This search varies the biaxial strain in the (0001) plane for MgBr2 (CdI2 type). The target is an in-plane stress of -0.4 GPa, give or take 0.1 GPa. The calculations use PBE+D3(BJ) in Quantum ESPRESSO. Calculations can be done for -1, -0.5, +0.5 and +1 % and for no other setting.

First run: at +0.5 %, the value is 0.4 GPa. So far the result is too high. Since more stretching needs more tensile stress, the next run uses -0.5 %. The result is -0.4 GPa. This is close enough to the target of -0.4 GPa. The search is complete.